Screening crystals of space group P4/nmm by density

Which of the 11 crystals of space group P4/nmm has a density of 7.502 g/cm³, give or take 0.300 g/cm³? I checked one candidate at a time with rev-vdW-DF2 calculations in CP2K 2026.2. Each candidate's mean atomic mass was known in advance:

| candidate | mean atomic mass (u) |
|---|---|
| ZrSiTe | 82 |
| PdMoGe | 92 |
| TaNbN | 96 |
| TiAg | 78 |
| WS3 | 70 |
| La2BiN | 125 |
| CsRbNaScF6 | 40 |
| SnSe | 99 |
| KLiTe | 58 |
| Lu2BiN | 143 |
| TaSiSb | 110 |

Earlier results for crystals of space group P4/nmm show that those with a higher mean atomic mass mostly have a higher density as well, so I used that to guide the choice.

First up was WS3, with a result of 4.027 g/cm³. To bring the value up, I chose SnSe, with a higher mean atomic mass of 99 u, and it gave 5.673 g/cm³. Drawing a straight line through the last two points suggests a mean atomic mass of roughly 131 u. The closest remaining candidate is La2BiN, at 125 u, which gave 7.404 g/cm³. This one fits, and the search ended after three runs.